Here the goal is a heat capacity at 300 K of 23.60 J/(K·mol of atoms) for ScS (rock salt), within 0.07 J/(K·mol of atoms), and the setting to vary is share of S replaced by Se. All runs use PBEsol in Quantum ESPRESSO 7.5. As for the grid, it covers 0, 25, 50, 75 and 100 % and nothing in between, since no other settings could be run.

A first run at 50 % yields 24.05 J/(K·mol of atoms). To see which way to go from a value that is too high, a second run at 25 % is needed. It gives 23.62 J/(K·mol of atoms). That matches 23.60 J/(K·mol of atoms) within tolerance, so the search is done.